Which of 10 crystals that contain copper has a density of states near the Fermi level of 0.726 states/eV per atom, within 0.010 states/eV per atom? We calculate the density of states near the Fermi level for one candidate at a time with PBEsol in VASP. The table below lists the volume per atom of each candidate from earlier calculations.

\begin{tabular}{lrr}
\hline
candidate & structure & volume per atom (Å³) \\
\hline
Ta3Cu2 & I4/mmm & 15.3 \\
Al4CuRu & R-3m & 16.2 \\
CuAu3Sn4 & P2/m & 21.5 \\
TiCuO2 & R-3m & 11.0 \\
TiCuN2 & P6\_3/mmc & 9.4 \\
CuAg5Sn2 & Pm & 17.5 \\
Al2Cu & Pmmm & 14.3 \\
Al2CoCu & P2/m & 12.5 \\
Ni3CuSn2Bi & Cm & 16.8 \\
InCuAu2 & I4/mmm & 16.6 \\
\hline
\end{tabular}

Earlier results for crystals that contain copper suggest a rule. Those with a larger volume per atom mostly show a lower density of states near the Fermi level, and this steers the choice.

The first candidate is CuAu3Sn4. Its density of states near the Fermi level comes out as 0.330 states/eV per atom.

We need a higher value and therefore a smaller volume per atom. The next candidate, Al2CoCu (12.5 Å³), yields 0.555 states/eV per atom.

Since the value is below the target, the next choice is TiCuN2, whose volume per atom is smaller at 9.4 Å³. The result is 0.721 states/eV per atom.

The result matches the target of 0.726 states/eV per atom, so this is the crystal sought. The search ends after three runs.